Among 10 crystals of space group I-42m that contain oxygen, I wanted to find one with a density of 4.8 g/cm³, allowing 0.1 g/cm³. Rather than calculating all of them, I computed the density with PBE in the unnamed code for one candidate after another.

The table below gives the mean atomic mass of every candidate, which was known before the search began.

\begin{tabular}{lr}
\hline
candidate & mean atomic mass (u) \\
\hline
SrHf2PbO6 & 74.78 \\
LaLuAl2O6 & 46.38 \\
Na3BiO4 & 42.74 \\
SrTi2PbO6 & 48.65 \\
ZrSn3O8 & 47.95 \\
SrZr2PbO6 & 57.33 \\
ZnBe3O4 & 19.55 \\
Be3CoO4 & 18.75 \\
MgZn3O4 & 35.56 \\
BaCaSn2O6 & 51.08 \\
\hline
\end{tabular}

Earlier results for crystals of space group I-42m that contain oxygen show that those with a higher mean atomic mass mostly have a higher density. I use this to guide the choice of the next candidate. A first calculation, for Be3CoO4, gives 3.8 g/cm³. As the value is too low, I went on to MgZn3O4, whose mean atomic mass of 35.56 u is higher. The calculation gives 4.8 g/cm³. With this, I have found the crystal sought. The search took two runs.